There are 8 point defects in crystals that contain sulfur to choose from. We want one whose change in volume per atom is 3.47 %, to within 0.10 %. The change in volume per atom is calculated for each candidate in turn, with the unnamed plane-wave code at the PBE+D3(BJ) level.

The distance to the site's neighbours of every candidate is already known from earlier calculations. Here they are.

| candidate | crystal structure | defect | mean distance to neighbours (Å) |
|---|---|---|---|
| SnSeS | P2/m | I-doped, cell of 24 atoms | 3.04 |
| NbWSeS3 | P3m1 | V-doped, cell of 24 atoms | 2.44 |
| Hf2SeS3 | P3m1 | P-doped, cell of 24 atoms | 2.54 |
| TaMoS4 | P-6m2 | I-doped, cell of 54 atoms | 2.73 |
| ReSnS4 | P-6m2 | As-doped, cell of 24 atoms | 2.61 |
| Al2SeS | P-6m2 | Cl-doped, cell of 72 atoms | 2.52 |
| WMo3S8 | Pmm2 | Sb-doped, cell of 24 atoms | 2.77 |
| Mo4Te3S5 | P3m1 | Ta-doped, cell of 48 atoms | 2.74 |

The choice is guided by earlier results for point defects in crystals that contain sulfur. They show that a larger distance to the site's neighbours mostly comes with a larger change in volume per atom.

Candidate 1 is P-doped Hf2SeS3. It gives -1.27 %. The result is below the target. The next candidate should have a larger distance to the site's neighbours. We take I-doped SnSeS, whose distance to the site's neighbours is 3.04 Å, and get 3.52 %. The result is close enough to the target. So this crystal is the one we wanted.